**A search among point defects in crystals that contain gallium for a crystal with a given maximum gap near the Fermi level**

This protocol describes a search through 8 point defects in crystals that contain gallium for a maximum gap near the Fermi level of 0.82 eV, within 0.08 eV. The candidates are calculated one by one with the unnamed code at the r2SCAN level.

For each candidate, the distance to the site's neighbours is known from previous calculations, as listed here.

```
candidate   crystal structure                      defect  mean distance to neighbours (Å)
Ga2HgSe4                  I-4                      25% Bi                             2.78
YGaO3                  P6_3cm  Se-doped, cell of 30 atoms                             2.28
MgGa2SiN4               I-42m  Cd-doped, cell of 40 atoms                             2.18
Ga2SeS2                I4_1md  Sn-doped, cell of 30 atoms                             2.62
Ga2TeSe2               I4_1md  As-doped, cell of 30 atoms                             2.45
Al3Ga2Sb5                  C2  Cd-doped, cell of 30 atoms                             2.78
GaInAsP            I2_12_12_1  Se-doped, cell of 32 atoms                             2.64
Sc3Ga2InN6                 Cm  Zn-doped, cell of 24 atoms                             2.22
```

For point defects in crystals that contain gallium, earlier results indicate that the maximum gap near the Fermi level is mostly smaller when the distance to the site's neighbours is larger. The next candidate is chosen with this in mind.

The first candidate is Ga2HgSe4 with 25% Bi. Its maximum gap near the Fermi level comes out as 0.50 eV. The value falls short of the target. A candidate with a smaller distance to the site's neighbours is Se-doped GaInAsP (2.64 Å), and its result is 0.87 eV. That meets the target of 0.82 eV, so the search stops with this crystal.